We seek the biaxial strain in the (001) plane at which LiAg3Cl4 (C2/m) has a density of 4.859 g/cm³, within 0.009 g/cm³. The calculations use PET-MAD-S 1.6 in UPET. The search is limited to the settings -1.5, 0, +1.5 and +3 %.

The first run is at 0 %. It gives 4.799 g/cm³. The value so far is too low. We know that stretching a crystal usually lowers its density. The next setting is therefore -1.5 %. It gives 4.861 g/cm³. The target of 4.859 g/cm³ is met within the tolerance. The search stops here. For exactly 4.859 g/cm³, interpolation gives a setting of about -1.45 %.